To find the biaxial strain in the (001) plane at which SrHfO3 (I4/mcm) has a volume per atom of 14.9 Å³ (within 0.1 Å³), I ran a series of PET-OMat-S calculations in UPET. The available settings are limited to 0, +1.5, +3 and +4.5 %, so the answer has to be taken from among these.

At 0 %, the calculation gives 13.9 Å³.

At this point the result is too low. It is known that stretching a crystal usually gives it more volume, so the search moves to +1.5 %. This gives 14.2 Å³.

A straight line through the last two runs reaches the target at about +5.0 %. The nearest available setting is +4.5 %, which gave 14.9 Å³.

With the result inside the tolerance, the search stops at this point.

The full set of runs, in the order in which they were carried out, is given below.

| strain (%) | volume per atom (Å³) |
|---|---|
| 0 | 13.9 |
| 1.5 | 14.2 |
| 4.5 | 14.9 |